Runs with MACE-MPA-0 in MACE 0.3.16 are used to find the pressure at which MnCrSe2 (P-3m1) reaches a density of 6.557 g/cm³. A deviation of up to 0.040 g/cm³ is accepted. Runs are possible only at 0, 2.5, 5 and 10 GPa.

At 0 GPa, the first run yields 5.694 g/cm³. So far the result is too low. Since pressure raises the density, the next run uses 5 GPa. The result is 6.115 g/cm³. A straight line through the two latest points suggests 10.2 GPa. Running at 10 GPa, as close as the settings allow, gives 6.536 g/cm³. This result meets the target. The search stops after three runs.